Calculations with LDA in SIESTA 5.4.2 serve to establish the biaxial strain in the (0001) plane at which VInP2Br2 (P-6m2) attains a volume per atom of 21.63 Å³, within 0.04 Å³. The available runs are restricted to the settings -1, -0.5, 0, +0.5 and +1 %.

The initial run is made at +0.5 % and gives 22.00 Å³. The last value was too high. Because stretching a crystal usually gives it more volume, the search continued at −0.5 %, where the value is 21.64 Å³. The value is within the tolerance of the target, so the search stops here, after two runs in total.